This section searches 14 crystals of space group R3m for a Debye temperature of 454.3 K within 20.0 K. Each candidate is calculated in turn with PET-OMAD-S in UPET.

Previous calculations already determine the mean nearest-neighbour distance for every candidate, which the table summarises.

| candidate | mean nearest-neighbour distance (Å) |
|---|---|
| MgTe | 2.7861 |
| GePb4TeSe4 | 2.9758 |
| HfTi3CN3 | 2.1390 |
| GaIn3Sb4 | 2.7544 |
| Ge7Pb3 | 2.5716 |
| Ga4CdBi4S | 2.6318 |
| MgSiGe | 2.5766 |
| Li2Cd4AuPt | 2.7446 |
| CdSnN2 | 2.0864 |
| Ti2Mo2CN3 | 2.0982 |
| In2SbAs | 2.6869 |
| ZnCd2HgSe2S2 | 2.4786 |
| Hf2Ti2CN3 | 2.1746 |
| Al3GaSb2As2 | 2.5170 |

Earlier results establish a rule that holds for crystals of space group R3m: as the mean nearest-neighbour distance rises, the Debye temperature mostly falls. This rule steers the search.

We calculate Ti2Mo2CN3 first and obtain 671.7 K. Since the result is too high, the next candidate has a larger mean nearest-neighbour distance. We choose ZnCd2HgSe2S2 (2.4786 Å) and obtain 199.4 K. A straight line through the last two results crosses the target at a mean nearest-neighbour distance near 2.2733 Å. We therefore calculate Hf2Ti2CN3, whose mean nearest-neighbour distance of 2.1746 Å is closest, and get 609.6 K. After three runs, the search ends without a match. The results so far and the rule that guides the search place the wanted crystal at a mean nearest-neighbour distance between 2.1746 Å and 2.4786 Å, yet none of the untried candidates falls in this range. The closest result is that of Hf2Ti2CN3, at 609.6 K.